# Finding the pressure that gives Sb (bcc) a target mean nearest-neighbour distance

We look for the pressure that brings the mean nearest-neighbour distance of Sb (bcc) to 3.2209 Å, allowing a deviation of 0.0030 Å. Each run uses SevenNet-l3i5 in SevenNet. The available settings are 0, 1, 2 and 4 GPa, and no other values can be run.

Starting at 2 GPa, we obtain 3.2531 Å. It is known that pressure usually brings the atoms closer together. Since the value so far is too high, this points the search toward 4 GPa, and that setting gives 3.2214 Å. Since this value lies within the tolerance, no further run is needed.